Target: an ionisation energy of 6.8 eV, within 0.1 eV, among 12 films with (100) faces. Each candidate is calculated separately with PBE in CP2K.

Here is the band gap for each candidate, taken from earlier calculations.

```
candidate       crystal structure             film  band gap (eV)
GeSnO4(100)                  Cmmm           12.9 Å            0.4
Cs2PdI2F4(100)               C2/m           17.7 Å            1.0
SrHfO3(100)                I4/mcm           11.6 Å            3.9
ZrO2(100)                P4_2/mnm            4.9 Å            4.3
CsLiTeO4(100)                 I-4            9.1 Å            2.7
Si3Sn(100)                   Fmm2  8.1 Å, H-capped            1.3
Pb3TeSe2(100)                Immm            9.6 Å            0.8
In2SeS(100)                Pmn2_1            8.2 Å            1.3
Si3Pb2C5(100)                  C2           15.0 Å            1.0
ZrGeO4(100)                 I-4m2            3.9 Å            3.1
ZrSe2(100)                 Pca2_1           10.0 Å            0.8
NaZnSb(100)                P4/nmm            8.9 Å            0.2
```

Past results on films with (100) faces point one way. A larger band gap usually comes with a higher ionisation energy, and that helps decide what to try.

Candidate 1 is NaZnSb(100), with an ionisation energy of 3.5 eV.

That's too low, so next is a crystal with a larger band gap: ZrGeO4(100), at 3.1 eV. It gives 7.7 eV.

A straight line through the last two results puts the target at a band gap of about 2.5 eV. Among the remaining candidates, CsLiTeO4(100) comes nearest, at 2.7 eV. It gives 6.8 eV.

This result fits, so this crystal is the answer and the search ends.